Search over biaxial strain in the (001) plane for a wanted in-plane stress of Fe3Ni2Pd (C2/m)

Calculations with EAM in LAMMPS were used to find the biaxial strain in the (001) plane at which Fe3Ni2Pd (C2/m) has an in-plane stress of -3.0 GPa, within 0.5 GPa. The answer has to be looked for among -2, -1, +1 and +2 %, since runs are possible at these settings only.

A first run was made at -2 % and gave -5.4 GPa.

The run so far gave a value that is too low, and more stretching needs more tensile stress. This points towards -1 %, which was run next and gave -2.7 GPa. This lies within the tolerance, and the search was stopped after two runs.